We have 13 crystals that contain silver and want one with a density of 7.80 g/cm³, allowing 0.20 g/cm³. Calculations with SevenNet-0 in SevenNet are made for one candidate at a time.

We start from the mean atomic mass of the candidates, known in advance and given in the following table.

```
candidate    structure  mean atomic mass (u)
AgAu2        CdI2 type                 167.3
Ba2InAgO4       P4/mmm                  70.2
NaAgO           I4/mmm                  49.0
InAgSi2O6        I-42m                  37.5
Ag2AuSn3      P6_3/mmc                 128.1
CuAgCl2           P3m1                  60.6
YTlAgAuO4         P3m1                  82.8
AlNiAgRu         F-43m                  73.7
Ag2HgSnTe4       I-42m                 130.7
Al4AgRhRu2        R-3m                  65.1
NbAg           WC type                 100.4
Na2CuAgO4         Amm2                  35.2
K2Na3Ag3Se4         Cm                  65.6
```

To choose the next candidate, we use a trend seen in earlier results for crystals that contain silver: where the mean atomic mass is higher, the density is mostly higher as well.

We begin with YTlAgAuO4, for which the calculation gives 8.01 g/cm³. Too high, then, and so the next candidate should have a lower mean atomic mass. We take AlNiAgRu (73.7 u) and find 8.60 g/cm³. Here the rule of thumb fails: the result for AlNiAgRu moved away from the target. The mean atomic mass alone does not fix the outcome, and we keep searching. Since we are above the target, we choose a crystal with a lower mean atomic mass. Al4AgRhRu2, at 65.1 u, gives 7.69 g/cm³. This crystal meets the requirement, which completes the search.